**CsVF4 (P-62m): setting the net spin moment per atom by share of V replaced by Cr**

For CsVF4 (P-62m), the net spin moment per atom depends on share of V replaced by Cr. Which value gives 0.447 μB, within 0.008 μB? PBEsol calculations in the unnamed code decide. Only a limited set of settings is available. It consists of 0, 33.3, 66.7 and 100 %.

At 100 %, the first run gives 0.500 μB. The first run used the setting at one end of the range. Its result was too high. Only settings on one side remain, so 33.3 % comes next. It gives 0.389 μB. The linear estimate from the last two runs is 68 %. Nearest to that is 66.7 %, which gives 0.444 μB. It meets the tolerance. In total the search took three runs.